Which of these 12 crystals that contain tin has a formation energy of −0.499 eV/atom, within 0.090 eV/atom? To answer that, the candidates were calculated one at a time with r2SCAN in VASP.

The table below gives the mean atomic mass of each candidate, which was known in advance.

```
candidate    structure  mean atomic mass (u)
ZrSnPb2O6         I4/m                  72.0
Sn2SeO3           R-3m                  60.7
Hg3SnTe2S2      P4/mmm                 130.0
LaTiAlSnO6       F-43m                  42.8
AgPd2Sn        Heusler                 109.9
In3Ag2Sn          C2/m                 113.2
Si4Ge3Sn5         P3m1                  77.0
SiSnPbC           Pmm2                  91.5
ZrSnS4            Imma                  56.4
ZnSn2Pb3Se6       P4mm                 116.5
SnO2          P4_2/nmc                  50.2
GeSn3Se4        I4/mmm                  93.1
```

The choice is guided by earlier results for crystals that contain tin: in those, a higher mean atomic mass mostly came with a higher formation energy. The search begins with ZrSnS4. Its formation energy is −1.085 eV/atom. Too low, so the next choice is a crystal whose mean atomic mass is higher. That is ZrSnPb2O6, at 72.0 u, and it comes out at −2.195 eV/atom. The result for ZrSnPb2O6 moved away from the target, against the rule of thumb, so the mean atomic mass is not all that counts. The search goes on. Since the value falls short, the next candidate is ZnSn2Pb3Se6, whose mean atomic mass of 116.5 u is higher. The result is −0.520 eV/atom. This is close enough to the target of −0.499 eV/atom, so the search ends here, after three runs.